Which thickness of a film with (11-20) faces gives CdS (wurtzite) a band gap of 2.342 eV? The tolerance is 0.030 eV. Runs with PBE in VASP settle this. Only the settings 4.2, 6.3, 8.4 and 10.5 Å are available for runs.

The search starts at 6.3 Å. The value there is 2.013 eV. This is too low. One run does not show which way to go. A second run at 10.5 Å gives 1.730 eV. The last change made matters worse. The setting 4.2 Å lies on the other side. It yields 2.356 eV. This lies within the tolerance, and the search ends.